The aim here is to find the pressure that gives TaNbVN3 (P3m1) a volume per atom of 10.02 Å³, within 0.01 Å³. All runs use SevenNet-l3i5, in SevenNet. The available runs are limited to 0, 2, 4, 6 and 8 GPa.

At 0 GPa, the first run gives 10.11 Å³.

The result so far is too high. Since pressure lowers the volume per atom, the next setting is 2 GPa. It gives 10.03 Å³. That is within the tolerance, so no further run is needed.